### Searching crystals of space group P1 that contain phosphorus for a wanted transverse speed of sound

Using PET-MAD-S 1.6 in UPET, we calculate the transverse speed of sound of 8 crystals of space group P1 that contain phosphorus one at a time until one comes to 2.6 km/s, within 0.1 km/s.

From earlier calculations, the mean nearest-neighbour distance of each candidate is already known, and the table below lists these values.

```
candidate     mean nearest-neighbour distance (Å)
Ga2In2SbAsP2                                2.464
AlGa2As2P                                   2.408
Zn2Ge2SbAsP2                                2.400
Al5Ga3P4N4                                  2.035
Al3Ga5P4N4                                  2.044
Zn2Si2SbAsP2                                2.344
Zn2Sn2SbAsP2                                2.462
Zn2Pb2SbAsP2                                2.480
```

To choose the next candidate, we rely on a trend seen in earlier results for crystals of space group P1 that contain phosphorus: a larger mean nearest-neighbour distance mostly comes with a lower transverse speed of sound.

We start with Zn2Pb2SbAsP2, which gives 2.1 km/s. The value is too low. Zn2Ge2SbAsP2 has a smaller mean nearest-neighbour distance, namely 2.400 Å, so it comes next, giving 2.8 km/s. Going by a linear estimate through the last two results, the target lies at a mean nearest-neighbour distance near 2.423 Å. Among the remaining crystals, AlGa2As2P is closest with 2.408 Å, and it gives 3.1 km/s. AlGa2As2P takes us further from the target, which the rule of thumb does not predict. The mean nearest-neighbour distance alone does not decide the outcome, so the search goes on. To bring the result down, we choose Ga2In2SbAsP2, whose mean nearest-neighbour distance is larger at 2.464 Å. The calculation gives 2.5 km/s. Its value matches the target of 2.6 km/s within the tolerance, so this is the crystal the search was meant to find.